## KGaF4 (I-4m2): surface energy against thickness of a film with (100) faces

Target: surface energy of KGaF4 (I-4m2) at 0.015 J/m² ± 0.003 J/m². Variable: thickness of a film with (100) faces. Method PBEsol, program Quantum ESPRESSO. Runs are available only at 3.7, 7.4, 11.2 and 14.9 Å.

Run 1, at 3.7 Å: 0.170 J/m². Result of the first run is above the target. That run already sat at the limit of the range, so the search can only move one way. 7.4 Å gives 0.031 J/m².

Still short of the target. Further on at 11.2 Å gives 0.013 J/m². The result is close enough to 0.015 J/m². Search ends.

Run list, in order of execution:

| thickness (Å) | surface energy (J/m²) |
|---|---|
| 3.7 | 0.170 |
| 7.4 | 0.031 |
| 11.2 | 0.013 |